Screening crystals with the cubic perovskite structure that contain lead by lattice parameter a

Target: a lattice parameter a of 5.99 Å, within 0.06 Å. The candidates are 8 crystals with the cubic perovskite structure that contain lead. Their lattice parameter a is calculated one by one with PBE in VASP. The mean atomic mass of every candidate is already known. It is listed below.

| candidate | mean atomic mass (u) |
|---|---|
| MgPbBr3 | 94.24 |
| KAlPb3 | 137.54 |
| PbBiH3 | 83.84 |
| GaInPb3 | 161.23 |
| CsPbF3 | 79.42 |
| PtPbS3 | 99.69 |
| GaPbI3 | 131.52 |
| PbZrO3 | 69.28 |

Among crystals with the cubic perovskite structure that contain lead, a higher mean atomic mass mostly goes with a larger lattice parameter a. Earlier results show this. The choice of candidate follows from it. First candidate: PbZrO3. The calculation gives 4.19 Å. That is too low. The next candidate has a higher mean atomic mass. It is KAlPb3, with a mean atomic mass of 137.54 u. It gives 5.96 Å. The match is found. The search ends here, after two runs.